Finding the pressure that sets the lattice parameter a of Si3Sn (P3m1)

We wish to know the pressure at which the lattice parameter a of Si3Sn (P3m1) comes to 3.97 Å, give or take 0.01 Å. Calculations with r2SCAN, carried out in VASP, will settle the question. Runs are available at 0, 1.5, 3 and 6 GPa only, so the answer must be sought among these settings.

At 0 GPa the calculation gives 4.00 Å. Our value is too high at this stage. Since pressure usually shortens the lattice parameters, the next setting to try is 1.5 GPa, and it gives 3.98 Å. This is within the tolerance, so the search stops here.